Among 10 crystals of four elements, we search for one with an effective hole mass of 0.4 mₑ within 0.1 mₑ. Candidates are computed one by one using PBEsol in Quantum ESPRESSO.

For each candidate, the minimum direct gap from earlier calculations is shown below.

\begin{tabular}{lrr}
\hline
candidate & structure & minimum direct gap (eV) \\
\hline
ZnSiCS & P3m1 & 2.163 \\
HfSiGe4N8 & R3m & 1.908 \\
Li2MgC2O6 & R-3 & 5.256 \\
CdSiCS & P3m1 & 0.762 \\
Al2GaInO6 & P-3m1 & 2.805 \\
Y2AlGaN4 & Cm & 1.386 \\
Al2GaSb2P & Cm & 0.842 \\
Mg3HgTe3Se & R3m & 0.756 \\
BaSrSnO4 & Cmc2\_1 & 2.843 \\
Si2GeSnO8 & Cmm2 & 2.427 \\
\hline
\end{tabular}

The choice of candidates relies on a trend from earlier results for crystals of four elements: a larger minimum direct gap mostly goes with a larger effective hole mass.

We begin with ZnSiCS, obtaining 0.6 mₑ. A smaller minimum direct gap is needed, and HfSiGe4N8 (1.908 eV) is calculated next, returning 0.8 mₑ. For HfSiGe4N8, the value departs from the target despite the guidance from minimum direct gap. Other factors evidently matter, and the search goes on. Since the value is too high, Y2AlGaN4 is tried next, having a smaller minimum direct gap of 1.386 eV. It yields 3.2 mₑ. With Y2AlGaN4, the rule of thumb based on minimum direct gap fails, and the result moves away from the target. The search continues. Next is Mg3HgTe3Se, whose minimum direct gap of 0.756 eV is smaller. Its result is 0.2 mₑ. From a straight line through the two latest points, the target lies near a minimum direct gap of 0.798 eV. We calculate CdSiCS, at 0.762 eV, and obtain 0.4 mₑ. This identifies the crystal sought, which concludes the search.